**Finding a chosen formation energy in one of the crystals that contain germanium**

The task is to find a crystal with a formation energy of −2.416 eV/atom, within 0.100 eV/atom, among 12 crystals that contain germanium. Calculations run one by one with MS2 in VASP. Candidates and their known mean atomic mass:

```
candidate  structure  mean atomic mass (u)
Si7GeSn2        Imm2                  50.7
TaGe       rock salt                 126.8
CdGeSe2       P4/mmm                  85.7
Ge4Sn          I-4m2                  81.8
TiGeO3          Amm2                  33.7
SiGe        wurtzite                  50.4
Si3Ge5Sn2      I-4m2                  68.5
Ge5Sn2Pb        P3m1                 101.0
GeTe       rock salt                 100.1
Ca3GeAs        Pm-3m                  53.6
Si2GeO6           C2                  25.0
Ni2SiGe         Pmm2                  54.5
```

Among crystals that contain germanium, a higher mean atomic mass mostly goes with a higher formation energy. This is known from earlier results. The search uses it to pick candidates.

Starting candidate: CdGeSe2, with −0.317 eV/atom.

The result is above the target. Si2GeO6 has a lower mean atomic mass (25.0 u) and is tried next. It gives −2.485 eV/atom.

This crystal fits. The search is complete after two runs.